### InBi3S6 (R3m): pressure required for a target band gap

For InBi3S6 (R3m), the pressure giving a band gap of 0.924 eV within 0.007 eV is located with rMS-RPBEl calculations in VASP. The calculations use structures previously relaxed with r2SCAN+D3(BJ). Computations were restricted to 0, 0.5, 1 and 1.5 GPa.

A first run at 0 GPa gives 1.075 eV.

The first run used an extreme setting and gave a value above the target, so only settings on one side remain. The next is 1 GPa, which gives 0.969 eV.

A linear estimate from the last two runs puts the target at about 1.42 GPa. The nearest setting available is 1.5 GPa, which gives 0.927 eV.

This is within tolerance of the target, and the search ends.